At which biaxial strain in the (001) plane does the density of W2Si3Ge (Amm2) come to 10.324 g/cm³, within 0.020 g/cm³? Calculations with PBEsol, carried out in SIESTA, are used to answer this. Only the settings 0, +0.8, +1.6 and +2.4 % are available for the runs.

A first run is made at 0 %. It gives 10.469 g/cm³. The current value is too high. It is known that stretching a crystal usually lowers its density, so the search continues with +0.8 %, which yields 10.333 g/cm³. This is within the tolerance, and the search ends here.